Solution: choosing the share of Ti replaced by Cr that gives Ti8CN3 (C222) its wanted formation energy

For Ti8CN3 (C222), find the share of Ti replaced by Cr at which the formation energy comes to -0.2506 eV/atom within 0.0400 eV/atom. Each run is a calculation with MACE-MPA-0 in MACE 0.3.16. Results can be obtained for 0, 12.5, 75 and 100 %, and for no other settings.

To begin, 12.5 % is tried, giving -1.0198 eV/atom. The result lies below the target. To find the direction, a second run is made at 100 %: -0.2628 eV/atom. Here the result meets the target of -0.2506 eV/atom within the tolerance, and the search is finished.